Strain along [001] under uniaxial stress required for a target mean nearest-neighbour distance in PbTiO3 (P4mm)

Calculations with PBE+U, carried out in SIESTA, were used to determine the strain along [001] under uniaxial stress at which the mean nearest-neighbour distance of PbTiO3 (P4mm) equals 2.1113 Å within 0.0020 Å. Calculations are available only at the following settings: -1.5, -0.75, 0, +0.75 and +1.5 %.

The search begins at 0 %, where the result is 2.0903 Å.

As the result falls short of the target and its dependence is not yet known, a further run is made at +1.5 %. It gives 2.0756 Å.

A straight line through the last two runs reaches the target at about −2.14 %. The nearest available setting is −1.5 %, which gives 2.1113 Å.

As the result falls within the tolerance, the search is complete.